## Locating a desired shear modulus among crystals that contain barium

Among 9 crystals that contain barium, we searched for one with a shear modulus of 74.62 GPa, within 3.00 GPa, calculating the shear modulus with SevenNet-l3i5 in SevenNet for one candidate at a time.

Values of the formation energy from earlier calculations were available for all candidates and are given below.

```
candidate          structure  formation energy (eV/atom)
Ba3ZnP2O              P4/mmm                      -1.289
Ba2GePbO6             P4/mmm                      -1.878
Ba3Na3Bi2P               P-6                      -0.772
BaRuO3      cubic perovskite                      -1.708
BaHf2PbO6               Pmm2                      -2.970
BaTaNO2               P4/mmm                      -2.313
Ba3HfSn2O9              Cmmm                      -2.596
Ba3HfSn2O9             P-3m1                      -2.599
BaPt2Se3            P4_12_12                      -0.899
```

For crystals that contain barium, earlier results indicated that the shear modulus was mostly lower when the formation energy was higher. The choice of candidates followed this trend. First, 67.38 GPa was obtained for BaRuO3. The value lay below the target, and the search moved to a lower formation energy. The candidate Ba2GePbO6, with a formation energy of -1.878 eV/atom, gave 73.42 GPa. The result met the target of 74.62 GPa within the tolerance, and this crystal was taken as the one sought.